## Screening of films with (11-20) faces for a chosen electron affinity

Which of 9 films with (11-20) faces has an electron affinity of 3.5 eV, within 0.1 eV? We calculate electron affinity for one candidate at a time, at the RPBE level with GPAW 26.7.0. Geometry relaxation had been carried out with PBE before these calculations. For each candidate, the band gap from earlier calculations is shown below.

```
candidate       crystal structure                    film  band gap (eV)
Li2ClF(11-20)                P3m1                  14.2 Å            5.6
GaAlN2(11-20)                P3m1                   4.8 Å            1.6
SiGeSn2(11-20)                R3m         6.5 Å, H-capped            1.2
HgCdSe2(11-20)               P3m1                   6.6 Å            1.4
GaInN2(11-20)                   –  7 Å, Ga at the surface            0.8
ZnCdSe2(11-20)                R3m                  16.8 Å            1.3
GaCuPCl(11-20)                R3m                   7.7 Å            1.9
Zn2SeS(11-20)                P3m1                   3.9 Å            3.0
Ge(11-20)                P6_3/mmc        16.2 Å, H-capped            0.6
```

Among films with (11-20) faces, a larger band gap has mostly gone with a smaller electron affinity in earlier results. The choice of candidates follows this trend.

1. The first candidate, Zn2SeS(11-20), gives an electron affinity of 3.1 eV.
2. Since the value is too low, GaCuPCl(11-20) is tried next, having a smaller band gap of 1.9 eV. It yields 3.5 eV.

This identifies the crystal sought, which concludes the search.